We seek the biaxial strain in the (001) plane at which AlB3As4 (P-43m) has a band gap of 0.78 eV, to within 0.02 eV, and determine it with RPBE+D3 calculations in VASP 6.6.1. Calculations are available only at the following settings: -4.5, -3, -1.5 and 0 %.

At 0 %, the starting point, the result is 0.88 eV. A value that is too high at the very edge of the range leaves only one side to search. Of the settings on that side, -3 % comes next. It gives 0.62 eV. A straight line through the last two points meets the target at about -1.2 %. The nearest available setting, -1.5 %, yields 0.79 eV. The target of 0.78 eV is thus met within the tolerance, and the search ends.